You want to know which of 11 crystals that contain mercury comes to an elastic constant C11 of 85.85 GPa, give or take 2.00 GPa. I work through them one at a time with LDA in CP2K 2026.2.

The volume per atom of each candidate is known from earlier calculations and appears in the table below.

```json
[
  {"candidate": "MgHgS2", "structure": "R3m", "volume per atom (Å³)": 23.57},
  {"candidate": "MgHgTeSe", "structure": "P4/mmm", "volume per atom (Å³)": 24.13},
  {"candidate": "HgZnTe2", "structure": "R3m", "volume per atom (Å³)": 30.53},
  {"candidate": "Hg2Sn", "structure": "antifluorite", "volume per atom (Å³)": 26.36},
  {"candidate": "CaHgSO", "structure": "P6_3mc", "volume per atom (Å³)": 18.95},
  {"candidate": "Hg2TeS", "structure": "R3m", "volume per atom (Å³)": 29.19},
  {"candidate": "CdHgSeS", "structure": "R3m", "volume per atom (Å³)": 26.13},
  {"candidate": "Hg5Se2S3", "structure": "R3m", "volume per atom (Å³)": 26.09},
  {"candidate": "KHgSb", "structure": "P6_3/mmc", "volume per atom (Å³)": 32.05},
  {"candidate": "Cd2HgTe3", "structure": "P3m1", "volume per atom (Å³)": 33.66},
  {"candidate": "LaAlHg2", "structure": "Heusler", "volume per atom (Å³)": 23.16}
]
```

For crystals that contain mercury, earlier results show the elastic constant C11 mostly falling as the volume per atom rises. I use this to pick the next candidate.

The first candidate is Cd2HgTe3, with an elastic constant C11 of 68.93 GPa.

Too low, so I move to a smaller volume per atom. Hg2TeS has 29.19 Å³ and comes out at 75.43 GPa.

From the last two results, a straight line gives about 22.02 Å³ for the volume per atom. I take LaAlHg2 (23.16 Å³), the nearest candidate left, and get 85.19 GPa.

This meets the target 85.85 GPa within the tolerance, and the search ends with this crystal.